For GaIn3Se3S (P3m1), which pressure gives a minimum direct gap of 1.28 eV, within 0.03 eV? We answer this with calculations in GPAW 26.7.0, using HSE06@PBE. The geometries were not relaxed with the method used here but beforehand with PBE+D3(BJ). The choice of settings is limited to 0, 2, 4 and 8 GPa, and no further values can be calculated.

The first run, at 0 GPa, gives 1.06 eV. With the first run already at an end of the range and its value too low, there was just one direction left to go. Moving that way to 4 GPa gave 1.27 eV. The result falls within the tolerance, so no further runs are needed. In all, two runs were made.